## Searching crystals of four elements for a target refractive index at 193 nm

Among 9 crystals of four elements, the search looks for a refractive index at 193 nm of 1.23, within 0.03. Each candidate receives its own calculation with mTASK in VASP. Before these calculations, a relaxation with r2SCAN fixed the crystal structures. The table below lists the minimum direct gap for each candidate, taken from earlier calculations.

| candidate | structure | minimum direct gap (eV) |
|---|---|---|
| CaMg2PN | P4/mmm | 1.72 |
| Sc2In2P3F3 | C2 | 1.60 |
| CaMg2BiN | P4/mmm | 0.87 |
| Ga2TeSeS | Cc | 3.17 |
| SrCaSn2O6 | P4/mmm | 3.15 |
| SrCaZr2O6 | P4/mmm | 4.96 |
| CaMg2SbN | P4/mmm | 1.25 |
| Sc2In2Sb3F3 | C2 | 0.40 |
| CaMg2AsN | P4/mmm | 1.44 |

In earlier results for crystals of four elements, the refractive index at 193 nm is mostly higher when the minimum direct gap is larger. The candidates are chosen with this in mind.

1. The search starts with CaMg2AsN, whose refractive index at 193 nm comes out at 1.97.
2. Since the value lies above the target, the search picks Sc2In2Sb3F3, whose minimum direct gap of 0.40 eV is smaller. It gives 1.25.

This crystal meets the target of 1.23, so no further candidate follows.